Finding the biaxial strain in the (100) plane at which GaIn3N4 (Cm) reaches a wanted in-plane stress

At which biaxial strain in the (100) plane does the in-plane stress of GaIn3N4 (Cm) reach −3.726 GPa, within 0.600 GPa? We answer this with SevenNet-l3i5+D3(BJ) calculations in SevenNet 0.13.0. Runs can be performed at -2.4, -1.2, +1.2 and +2.4 %, but not at any intermediate setting.

We start at +1.2 %, which gives 3.056 GPa.

Because more stretching needs more tensile stress, a value that is too high points toward −2.4 %. That run gives −6.951 GPa.

A straight line through the last two runs reaches the target at about −1.2 %. The nearest available setting, −1.2 %, gives −3.338 GPa.

This matches the target of −3.726 GPa within the tolerance, so the search ends.